Among 13 crystals of space group Pmmm, a crystal with a maximum zone-centre phonon frequency without LO shift of 705 cm⁻¹, within 20 cm⁻¹, was sought. The maximum zone-centre phonon frequency without LO shift was calculated for one candidate at a time with SevenNet-0 in SevenNet 0.13.0. For each candidate, the mean nearest-neighbour distance is available from earlier calculations and is given in the following table.

| candidate | mean nearest-neighbour distance (Å) |
|---|---|
| Ge4TeSeS2 | 2.805 |
| BaSrZrPbO6 | 2.290 |
| Ti2Pb2P3F3 | 2.340 |
| Ba3HfF10 | 2.392 |
| InCuAgRh | 2.779 |
| PtRhO4 | 1.999 |
| MnGaNiRh | 2.610 |
| Hg4TeSeS2 | 2.850 |
| Sr3HfF10 | 2.320 |
| SrCuSO | 2.323 |
| NiPt3S4 | 2.284 |
| CoNi2Pt | 2.478 |
| MnNi5CuPt | 2.484 |

Earlier results for crystals of space group Pmmm show that those with a larger mean nearest-neighbour distance mostly have a lower maximum zone-centre phonon frequency without LO shift. This trend guided the choice of candidates.

The first candidate is InCuAgRh, with a maximum zone-centre phonon frequency without LO shift of 187 cm⁻¹. This is below the target, so a crystal with a smaller mean nearest-neighbour distance was chosen next: PtRhO4, whose mean nearest-neighbour distance is 1.999 Å. It gives 692 cm⁻¹. This crystal is the one sought, and the search ends after two runs.